Here is the search for a bulk modulus of 100.4 GPa, within 3.0 GPa, among 10 crystals that contain zinc. The bulk modulus was calculated for one candidate at a time, with PET-OMat-S in UPET.

For each candidate, the volume per atom is known from earlier work, and I've listed it below.

```
candidate       structure  volume per atom (Å³)
Zn7Cu3                 C2                 13.59
ZnCd3SeS3            P3m1                 25.54
ZnCd2WN4               Pc                 14.67
ZnCd7Te8             P3m1                 35.50
Zn2HgTe2S            P3m1                 28.63
Th2Zn              I4/mcm                 27.16
La2ZnCu2Sn             Pc                 23.16
MnZn2Au            P4/mmm                 14.93
TaMnZn               Ama2                 14.07
Mg3ZnCd4Te5Se3         Pm                 32.07
```

Past results for crystals that contain zinc show the volume per atom and bulk modulus moving in opposite directions for the most part, with a larger volume per atom generally meaning a lower bulk modulus. That shaped the order of the search.

First up was Mg3ZnCd4Te5Se3, at 38.3 GPa. The value falls short, which calls for a smaller volume per atom. La2ZnCu2Sn, with 23.16 Å³, gave 50.6 GPa. With the result too low, I turned to TaMnZn, which has a smaller volume per atom (14.07 Å³), and obtained 170.2 GPa. Too high, so I moved to a crystal with a larger volume per atom, namely MnZn2Au (14.93 Å³), which gave 99.9 GPa. So this is the crystal in question, and the search ended after four runs.